### Lattice parameter a of Al (fcc) as a function of share of Al replaced by Co

Using VASP 6.6.1 with LDA, we search for the share of Al replaced by Co that brings the lattice parameter a of Al (fcc) to 3.4263 Å within 0.0100 Å. The accessible settings are restricted to 0, 25, 75 and 100 %.

The first run, at 0 %, gives 3.9955 Å.

The first run, at an extreme setting, gave a value too high, so only settings on one side remain. 75 % is next and gives 3.4629 Å.

The last step did not go far enough. The next run, at 100 %, gives 3.4266 Å.

This is within tolerance, and the search ends.